### Si7Sn5 (Cm): reaching a target density by varying the biaxial strain in the (001) plane

We vary the biaxial strain in the (001) plane for Si7Sn5 (Cm). The goal is a density of 4.290 g/cm³, within 0.009 g/cm³. The calculations use PBEsol in SIESTA. The calculations can be done only at -1, 0, +1 and +2 %.

The first setting tried is 0 %. It yields 4.228 g/cm³.

So far the result is too low. Since stretching a crystal usually lowers its density, we move to −1 %. The result is 4.287 g/cm³. The result agrees with 4.290 g/cm³ within the tolerance. The search ends after two runs.